Among 11 films with (111) faces, one with a surface energy of 0.68 J/m², within 0.09 J/m², is sought. Calculations with MACE-MPA-0 in MACE 0.3.16 are run one candidate at a time. Earlier calculations give the mean nearest-neighbour distance of each candidate. The table lists these values.

```
candidate      crystal structure    film  mean nearest-neighbour distance (Å)
Te(111)                    Pm-3m  14.5 Å                                 3.11
GaNi3(111)            Cu3Au type   4.1 Å                                 2.47
Cs2MoCl6(111)              Fm-3m  18.4 Å                                 2.71
Al3Ni(111)            Cu3Au type  13.3 Å                                 2.60
CoSi2(111)              fluorite  15.5 Å                                 2.31
FeNi3(111)            Cu3Au type   8.2 Å                                 2.45
FePd3(111)            Cu3Au type   4.4 Å                                 2.62
Na2S(111)           antifluorite   3.8 Å                                 2.84
AlCo3(111)            Cu3Au type   8.1 Å                                 2.44
K(111)                       bcc  12.1 Å                                 4.56
Co(111)                    Fd-3m  13.2 Å                                 2.39
```

We choose candidates using a trend in earlier results for films with (111) faces. In these, the surface energy is mostly lower when the mean nearest-neighbour distance is larger. The first candidate is FeNi3(111). Its surface energy comes out at 2.30 J/m². Too high. A crystal with a larger mean nearest-neighbour distance is next. Te(111) has 3.11 Å and gives 0.27 J/m². A linear estimate from the last two results gives a mean nearest-neighbour distance of about 2.98 Å. The closest remaining candidate is Na2S(111), at 2.84 Å. It gives 0.32 J/m². The result is below the target. The next choice is Al3Ni(111), with a smaller mean nearest-neighbour distance of 2.60 Å. It gives 0.66 J/m². This matches the target of 0.68 J/m². The search stops with this crystal.